We want the biaxial strain in the (001) plane that brings the density of CaZrSi2 (Amm2) to 3.910 g/cm³. A deviation of up to 0.008 g/cm³ is accepted. The runs use PET-OMat-S, in UPET. The available settings are -1, 0, +1 and +2 %. No others can be run.

Run one, at 0 %, returns 3.856 g/cm³.

The result so far is too low. Physics gives a guide here: stretching a crystal usually lowers its density. Following it, we choose -1 % and obtain 3.905 g/cm³.

This meets the target of 3.910 g/cm³. We stop here.